**Looking through crystals that contain strontium for a given volume per atom**

The question is which of 8 crystals that contain strontium has a volume per atom of 15.5 Å³, within 0.4 Å³. I calculated the volume per atom for one candidate at a time, with PBE in the unnamed code. For all candidates, the mean atomic mass is known beforehand:

| candidate | structure | mean atomic mass (u) |
|---|---|---|
| BaSrO4 | Pmmn | 48.16 |
| Ba2SrZr3O9 | Pmm2 | 52.00 |
| SrLiSbS3 | P2_1/c | 52.08 |
| SrAu5 | P6/mmm | 178.75 |
| Sr3Zr2NbO9 | P-3m1 | 45.48 |
| SrLi2Ta2Se7 | I4/mmm | 84.68 |
| SrSnB2O6 | R-3 | 32.39 |
| SrMgH4 | Cmc2_1 | 19.33 |

Earlier results for crystals that contain strontium show that those with a higher mean atomic mass mostly have a larger volume per atom. I used that to choose among the candidates.

I started with Sr3Zr2NbO9, which gives 14.1 Å³.

The value is too low. Next came SrLiSbS3, with a higher mean atomic mass of 52.08 u. That gives 25.0 Å³.

Too high, so I picked BaSrO4, whose mean atomic mass is lower at 48.16 u. Its result is 15.7 Å³.

So this is the crystal that meets 15.5 Å³.